Matching a target effective electron mass within crystals that contain calcium

Target: an effective electron mass of 0.22 mₑ, within 0.02 mₑ, among 10 crystals that contain calcium. Candidates are computed in turn with PBE+D3(BJ) in CP2K 2026.2. Earlier calculations already provide the minimum direct gaps of the candidates, shown here:

\begin{tabular}{lrr}
\hline
candidate & structure & minimum direct gap (eV) \\
\hline
CsCaF3 & cubic perovskite & 7.0 \\
CaCu2SnSe4 & I-42m & 0.3 \\
CaHgCl4 & P-4m2 & 1.7 \\
CsCaH3 & cubic perovskite & 3.2 \\
BaCaH4 & Pmn2\_1 & 3.2 \\
CaCdF4 & P4/nmm & 2.9 \\
Ca2PF & P-3m1 & 0.4 \\
CaH2O2 & P-3m1 & 4.2 \\
SrCaPI & Pmm2 & 1.1 \\
Ca2Sb2Te5 & P-3m1 & 0.4 \\
\hline
\end{tabular}

The choice is guided by earlier results for crystals that contain calcium: a larger minimum direct gap has mostly come with a larger effective electron mass.

The search starts with CaCdF4, which gives 0.63 mₑ. This is too high. The next candidate should have a smaller minimum direct gap. CaCu2SnSe4, at 0.3 eV, gives 0.08 mₑ. A straight line through the two latest results reaches the target at a minimum direct gap of about 1.0 eV. Next is SrCaPI, the closest left at 1.1 eV, giving 0.32 mₑ. To come down, the next choice is Ca2PF, whose minimum direct gap of 0.4 eV is smaller. It gives 0.22 mₑ. This crystal is the one the search was looking for.